**Finding a crystal with a target minimum direct gap among crystals of four elements**

We look for a minimum direct gap of 0.707 eV, within 0.040 eV, among 12 crystals of four elements, calculating one candidate at a time with PBEsol in GPAW 26.7.0. Before these calculations, the structures had been relaxed with a different method, r2SCAN+D3(BJ). Here are the candidates with their known mean atomic mass:

| candidate | structure | mean atomic mass (u) |
|---|---|---|
| ZrPtSn2Se8 | P2/m | 96.3 |
| Mo3TeSeS4 | Cm | 69.2 |
| CdMoTeO6 | P-42_1m | 48.0 |
| PtSn3Se2S6 | Cm | 75.1 |
| WMoSe3S | P2_1/m | 91.5 |
| GaInTeSe | R3m | 97.8 |
| WMo3Se6S2 | Cm | 84.1 |
| ScSbTe2Se | P2_1/m | 100.2 |
| BiSbTeSe2 | R3m | 123.3 |
| Ga2In2Se3S | P3m1 | 79.8 |
| ZrHf2Se4S2 | Cm | 92.0 |
| Pt2SnSe4S2 | C2 | 98.8 |

Earlier results show a rule for crystals of four elements: if the mean atomic mass is higher, the minimum direct gap is mostly smaller. The choice follows this rule.

The calculation for GaInTeSe, the first candidate, gives 0.445 eV. The result is below the target, so we move to a lower mean atomic mass. The crystal ZrHf2Se4S2, at 92.0 u, gives 0.688 eV. So this is the crystal we wanted, found after two runs.